## Finding the pressure that gives Hf2WMo3N6 (P3m1) a target change in volume per atom

We want the pressure at which Hf2WMo3N6 (P3m1) has a change in volume per atom of -0.429 %, give or take 0.060 %. The runs below use PBEsol in VASP. The choice is limited to 1.5, 3, 4.5 and 6 GPa, so any answer has to be one of those.

A first calculation at 4.5 GPa comes out at -1.299 %.
Too low, but a single run doesn't show the trend. A second run at 6 GPa gives -1.711 %.
The linear estimate through the last two runs is about 1.3 GPa. Running the nearest setting, 1.5 GPa, gives -0.445 %.
The result is within the tolerance around the target, which ends the search after three runs.